For InSb (zinc blende), which share of Sb replaced by As gives a volume per atom of 31.43 Å³, to within 0.30 Å³? Calculations with PET-OMAD-S, run in UPET, will tell us. Calculations can only be run at the following settings: 0, 25, 50, 75 and 100 %.

A first run at 100 % yields 28.27 Å³. At the extreme setting the value is too low. With no setting further out to try, the search has to continue on the opposite side, and 75 % is the next candidate. Its result is 29.79 Å³. A linear estimate from the last two runs puts the target at about 48 %. The nearest setting we can use is 50 %, giving 31.35 Å³. This is within the tolerance, so the search stops here.